Workflow record: Young's modulus of Na4SiGeO6 (Cm) controlled by share of O replaced by S

The question was which share of O replaced by S gave Na4SiGeO6 (Cm) a Young's modulus of 26.5 GPa, within 0.6 GPa. It was answered with calculations using SevenNet-l3i5 in SevenNet 0.13.0. Calculations could be carried out only at 16.7, 66.7, 83.3 and 100 %.

Starting at 16.7 %, the calculated value was 55.9 GPa. A value that was too high came from the first run, which had used the setting at the end of the range. The search therefore continued with 66.7 % on the only side left, and this run gave 35.3 GPa. A linear estimate from the last two runs put the target at about 88 %, so the next run was made at the nearest available setting, 83.3 %. It gave 27.9 GPa. The direction was right but the distance too short, so 100 % was tried next and gave 26.3 GPa. With the result within the tolerance around the target of 26.5 GPa, the search was complete after four runs.